At which pressure does the elastic constant C11 of LaC2 (I4/mmm) come to 169.5 GPa, within 3.0 GPa? This was determined from PBEsol calculations performed in VASP. Runs are available at 0, 2.5, 5, 7.5 and 10 GPa and at no other settings.

The search started at 0 GPa, where the value obtained was 143.6 GPa. An extreme setting was used for the first run, and its value fell short of the target. The remaining candidates therefore all lay to one side of it. Moving to 2.5 GPa gave 156.9 GPa. A straight line through the last two points reaches the target at about 4.9 GPa. The nearest available setting is 5 GPa, which gave 169.7 GPa. The result is within the tolerance, and no further runs were needed. In total the search took three runs.